We look for the biaxial strain in the (001) plane at which Cu2GePbS4 (I-4) has a strain normal to the plane of 3.3 %, within 0.3 %. The runs use PBEsol in VASP 6.6.1. The calculations are restricted to the settings -2.4, -1.2, +1.2 and +2.4 %.

At +1.2 %, the first run yields -1.7 %. The value so far is too low. Since a crystal that is stretched in a plane usually gets thinner across it, the next run uses -1.2 %. It gives 1.6 %. The linear estimate from the last two runs is about -2.4 %. The next run is at the nearest setting, -2.4 %, and gives 3.3 %. The deviation from the target 3.3 % is within the tolerance. The search ends here.